## Strain along [100] under uniaxial stress and the mean nearest-neighbour distance of WMoSi3Ge (Amm2): locating a target value

Exercise: at which strain along [100] under uniaxial stress does the mean nearest-neighbour distance of WMoSi3Ge (Amm2) reach 2.6028 Å, within 0.0006 Å? We answer this with calculations using MACE-MPA-0 in MACE. The allowed settings are 0, +1, +2 and +3 %. We cannot run a calculation at any other setting.

Start with 0 %. The calculation returns 2.6097 Å. The first run used a setting at one end of the range, and its value is too high. Only settings on one side remain. The next run uses +2 %. It gives 2.6029 Å. That is within the tolerance, and no further run is needed.